The search is for one of 12 crystals of space group Cmmm with a band gap of 4.90 eV, give or take 0.20 eV. Each candidate is calculated in turn with HSE03 in the unnamed code. For the geometry, an earlier relaxation with PBEsol was used. The table below gives the mean atomic mass, which is known for all candidates:

| candidate | mean atomic mass (u) |
|---|---|
| SnSiO4 | 35 |
| ZrSiO4 | 31 |
| Mg7ZnO8 | 23 |
| NbRuO4 | 43 |
| Mg7ZnSe8 | 54 |
| Mg3ZnO4 | 25 |
| YSc2F9 | 29 |
| VAsF | 48 |
| TaSbO4 | 61 |
| Mg7ZnS8 | 31 |
| NbSbO4 | 46 |
| TiGeO4 | 31 |

For crystals of space group Cmmm, earlier results show that mean atomic mass and band gap tend to move in opposite directions: a higher mean atomic mass mostly means a smaller band gap. We use this to pick the next candidate. Our first calculation, for TiGeO4, gives 2.65 eV. Since the value falls short, we look for a lower mean atomic mass and choose Mg7ZnO8, with 23 u. Its result is 5.53 eV. On a straight line through the last two results, the target falls at a mean atomic mass of about 25 u. So we try Mg3ZnO4, the closest one left at 25 u, and get 5.01 eV. This is the crystal we were looking for.